ZrHfS4 (single layer): finding the biaxial strain in its plane that gives the wanted film height

For ZrHfS4 (single layer), which biaxial strain in its plane gives a film height of 2.932 Å? A result within 0.007 Å counts. We find out with PET-MAD-S 1.6 in UPET 0.3.1. The calculations can be done at -2, -1, 0, +1 and +2 %. No other settings are available.

We start at 0 %. The result is 2.861 Å.

That is too low. One run does not tell us which way to go, so we try a second setting, +1 %. It gives 2.828 Å.

A straight line through the last two points meets the target at roughly −2.2 %. So we try −2 % next. The result is 2.931 Å.

The search ends here, after three runs, since this result meets the target within the tolerance.